Target: a change in volume per atom of 4.062 %, within 0.100 %, among 14 indium-doped crystals. Each candidate is calculated in turn with PBEsol in VASP 6.6.1.

From earlier calculations, the distance to the site's neighbours of each candidate is:

```
candidate   crystal structure                                                             defect  mean distance to neighbours (Å)
SrSnO3                    R-3                                         In-doped, cell of 30 atoms                             2.17
Cs2PdCl4               P4/mmm                                         In-doped, cell of 28 atoms                             2.63
Zn2SiO4                 I-42d                                         In-doped, cell of 28 atoms                             2.04
ZnNi2O4                I4_1/a                                         In-doped, cell of 28 atoms                             2.05
MgZnO2                 P4/mmm                                         In-doped, cell of 32 atoms                             2.20
Sc3Al2GaN6                 Cm                                         In-doped, cell of 24 atoms                             2.14
ZrHfSi2O8               I-4m2                                         In-doped, cell of 36 atoms                             1.95
CoNiSi4                P4/mmm  In-doped, −1% biaxial strain in the (001) plane, cell of 24 atoms                             2.43
MgCu4Sn                 F-43m                                         In-doped, cell of 24 atoms                             2.96
CdCu2SnSe4              I-42m                                         In-doped, cell of 32 atoms                             2.60
WSiC2                     R3m                                         In-doped, cell of 28 atoms                             2.19
VSiC2                     R3m                                         In-doped, cell of 28 atoms                             2.19
Si3Ge                   P-4m2                                         In-doped, cell of 32 atoms                             2.52
CdSnP2                    R3m                                         In-doped, cell of 28 atoms                             2.54
```

Earlier results for indium-doped crystals show that those with a larger distance to the site's neighbours mostly have a smaller change in volume per atom. This guides the choice of candidates.

First up is In-doped SrSnO3, at 0.649 %.

That is too low, so a crystal with a smaller distance to the site's neighbours is next: In-doped ZrHfSi2O8, with a distance to the site's neighbours of 1.95 Å. It gives 4.055 %.

In-doped ZrHfSi2O8 meets the target with 4.055 %, after two runs.